Screening point defects in crystals that contain rhenium by defect formation energy

Among 10 point defects in crystals that contain rhenium, one with a defect formation energy of 3.01 eV, within 0.20 eV, was sought. Candidates were calculated one after another with PET-MAD-S 1.6 in UPET. Each candidate's outward shift of the neighbours, as obtained in earlier calculations, is given in the following table.

| candidate | crystal structure | defect | mean outward shift of neighbours (Å) |
|---|---|---|---|
| Na2Re2AsP | P4mm | Re vacancy, +3% biaxial strain in the (001) plane, cell of 23 atoms | −0.036 |
| Re | P6_3/mmc | Re vacancy (site 1 of 2), cell of 35 atoms | −0.016 |
| Ti4NbIr2Re | R-3m | Ti vacancy (14-fold site), cell of 31 atoms | −0.189 |
| ZrRe2 | P6_3/mmc | Zr vacancy, cell of 35 atoms | −0.033 |
| AlRe2B2 | Cmmm | B vacancy, cell of 24 atoms | −0.121 |
| Ti5Re24 | I-43m | Ti vacancy (next to 12 Re and 4 Ti), cell of 28 atoms | −0.016 |
| TiReGe | P-62m | Ge vacancy (6-fold site), cell of 26 atoms | −0.130 |
| Re3MoTe4S4 | R3m | S vacancy (next to 1 Mo and 2 Re), cell of 23 atoms | −0.004 |
| ReMoTe2S2 | Imm2 | S vacancy (next to 1 Mo and 2 Re), cell of 23 atoms | −0.014 |
| PtRuRe2Si2 | Pmn2_1 | Si vacancy (next to 3 Pt, 5 Re and 1 Ru), cell of 23 atoms | −0.072 |

The choice of candidates followed a trend seen in earlier results for point defects in crystals that contain rhenium: where the outward shift of the neighbours was larger, the defect formation energy was mostly higher as well.

For the B vacancy in AlRe2B2, the first candidate, the result was −0.85 eV.

Since the value fell short of the target, the S vacancy in Re3MoTe4S4 was chosen for its larger outward shift of the neighbours of −0.004 Å. Its result was 3.38 eV.

The last two results, joined by a straight line, pointed to an outward shift of the neighbours of about −0.014 Å. Among the remaining crystals, the S vacancy in ReMoTe2S2 was closest at −0.014 Å, giving 3.47 eV.

Against expectation, the S vacancy in ReMoTe2S2 moved the result away from the target, showing that the outward shift of the neighbours did not account for everything. The search continued. Since the value exceeded the target, the Zr vacancy in ZrRe2 was chosen for its smaller outward shift of the neighbours of −0.033 Å. Its result was 3.83 eV.

With the Zr vacancy in ZrRe2 the result moved away from the target, contrary to the rule of thumb. More than the outward shift of the neighbours was involved, so the search went on. Since the value exceeded the target, the Si vacancy in PtRuRe2Si2 was chosen for its smaller outward shift of the neighbours of −0.072 Å. Its result was 2.90 eV.

With this result inside the tolerance, the crystal was identified and no further candidates were examined. The search used five runs.